### Search for a target ionisation energy among films with (110) faces

The ionisation energy of 13 films with (110) faces is calculated one candidate at a time, with PBEsol in the unnamed code, until one comes within 0.100 eV of 4.892 eV.

The table below lists the band gap of each candidate as obtained in earlier calculations.

| candidate | crystal structure | film | band gap (eV) |
|---|---|---|---|
| LiGe2N3(110) | Cmc2_1 | 9.6 Å | 2.443 |
| BaSe(110) | rock salt | 13.9 Å | 1.599 |
| HfSiO4(110) | I4_1/amd | 11.6 Å | 4.577 |
| BeTe(110) | zinc blende | 9.9 Å | 1.452 |
| TiPdSi(110) | half-Heusler | 10.3 Å | 0.152 |
| YTaO4(110) | C2/c | 4.7 Å | 4.508 |
| InAs(110) | zinc blende | 10.8 Å | 0.635 |
| Sr2MgSb2(110) | Cmc2_1 | 9.2 Å | 0.785 |
| Mg2C(110) | antifluorite | 11.5 Å | 0.519 |
| GaN(110) | zinc blende | 9.5 Å | 1.590 |
| Na2PS3(110) | C2/m | 11.1 Å | 2.801 |
| AlGa2Sb3(110) | C222_1 | 5.8 Å | 0.356 |
| BeSnP2(110) | – | 10 Å, P at the surface | 0.389 |

For films with (110) faces, a larger band gap has in earlier results usually been accompanied by a higher ionisation energy. The next candidate was selected accordingly.

Starting with TiPdSi(110), the calculated value is 4.214 eV. Since the result is too low, Sr2MgSb2(110) is chosen next for its larger band gap of 0.785 eV. Its calculated value is 3.125 eV. For Sr2MgSb2(110), the value departs from the target against the expected trend. This shows that other factors besides the band gap play a part. The search continues. Since the result is too low, Na2PS3(110) is chosen next for its larger band gap of 2.801 eV. Its calculated value is 4.976 eV. The search concludes with Na2PS3(110), whose value of 4.976 eV meets the target after three runs.